# Tuning the mean nearest-neighbour distance of PdS (NiAs type) through the thickness of a film with (11-20) faces

In this example we search for a value of the thickness of a film with (11-20) faces. At that value, the mean nearest-neighbour distance of PdS (NiAs type) should be 2.395 Å, give or take 0.002 Å. We use PET-OMAD-S in UPET for every run. Only the following settings can be chosen for a run: 5.4, 7.2, 9 and 10.8 Å.

We begin at 9 Å. The first run gives 2.412 Å.
The target is lower than this. With only one run, the direction is unknown. So we also calculate at 7.2 Å, which yields 2.396 Å.
The result is close enough to the target of 2.395 Å. We can stop the search now.